## Identifying a crystal of specified change in volume per atom among antimony-doped crystals

The task is to identify which of 12 antimony-doped crystals has a change in volume per atom of 1.09 %, within 0.10 %. The change in volume per atom is calculated with PET-OMAD-S in UPET 0.3.1, one candidate at a time.

Values of the distance to the site's neighbours from earlier calculations are listed below for all candidates.

| candidate | crystal structure | defect | mean distance to neighbours (Å) |
|---|---|---|---|
| Si2GeN4 | R3m | Sb-doped, cell of 28 atoms | 1.96 |
| Co3NiSi8 | Pm-3m | Sb-doped, cell of 24 atoms | 2.41 |
| Si5Ge5SnC | Pm | Sb-doped, cell of 24 atoms | 2.62 |
| Mg5CdTe6 | C2 | Sb-doped, cell of 36 atoms | 3.03 |
| Si5Ge3C2 | R3m | Sb-doped, cell of 30 atoms | 2.56 |
| CdS | zinc blende | Sb-doped, cell of 32 atoms | 2.67 |
| Ga2AsN | R3m | Sb-doped, cell of 28 atoms | 2.51 |
| CoNi3Si8 | Pmmm | Sb-doped, cell of 24 atoms | 2.45 |
| AlAs | zinc blende | Sb-doped, cell of 54 atoms | 2.59 |
| Re3MoTe4S4 | R3m | Sb-doped, cell of 24 atoms | 2.77 |
| Sn3PbTe4 | Pm-3m | Sb-doped, cell of 32 atoms | 3.09 |
| Ti2SiGe | C2/m | Sb-doped, cell of 28 atoms | 2.92 |

For antimony-doped crystals, earlier results indicate that the change in volume per atom is mostly smaller where the distance to the site's neighbours is larger. This trend is used to choose the next candidate.

For Sb-doped Co3NiSi8, the first candidate, the change in volume per atom comes out as 3.44 %. Since the result is too high, the search moves to a larger distance to the site's neighbours. The candidate Sb-doped Ti2SiGe, whose distance to the site's neighbours is 2.92 Å, gives 3.35 %. As the result exceeds the target, the next candidate should have a larger distance to the site's neighbours. Sb-doped Sn3PbTe4, at 3.09 Å, is chosen and yields −0.73 %. A linear estimate from the last two results places the target near a distance to the site's neighbours of 3.01 Å. The nearest remaining candidate is Sb-doped Mg5CdTe6, with 3.03 Å, which yields 1.13 %. This crystal therefore meets the target of 1.09 %, and the search concludes after four runs.